# A target minimum direct gap among crystals that contain tungsten

We calculate the minimum direct gap of 12 crystals that contain tungsten one by one with LDA in GPAW 26.7.0 until one reaches 1.21 eV within 0.03 eV. The crystal structures come from an earlier relaxation with rev-vdW-DF2.

We start from the known mean atomic mass of the candidates, listed below.

| candidate | structure | mean atomic mass (u) |
|---|---|---|
| WMo2S6 | P3m1 | 63 |
| W2Se3S | P3m1 | 106 |
| W3MoTe8 | P-6m2 | 139 |
| W3MoTe2Se6 | Pm | 115 |
| WMo3S8 | P-6m2 | 61 |
| WSeS | P6_3mc | 98 |
| WSiSnO6 | R3 | 47 |
| WS3 | P-42_1m | 70 |
| WMo3Se8 | P-6m2 | 92 |
| WO2 | P6_3/mmc | 72 |
| WMo3Te8 | P-6m2 | 124 |
| W3MoSe8 | P-6m2 | 107 |

The choice follows a trend from earlier results for crystals that contain tungsten: where the mean atomic mass is higher, the minimum direct gap is mostly smaller. We calculate WMo3S8 first and obtain 1.52 eV. This is too high, so we turn to a crystal with a higher mean atomic mass: WMo3Se8, with 92 u, which gives 1.30 eV. Drawing a straight line through the two latest results, we expect the target at a mean atomic mass of about 105 u. We take W2Se3S, at 106 u the closest left, and obtain 1.25 eV. From a linear estimate through the last two results, the target lies at a mean atomic mass of about 117 u. The closest remaining crystal, W3MoTe2Se6 (115 u), gives 0.97 eV. The last two results, joined by a straight line, point to a mean atomic mass of about 107 u. Among the candidates left, W3MoSe8 with 107 u is nearest, and its result is 1.22 eV. This crystal meets the target of 1.21 eV, and the search stops.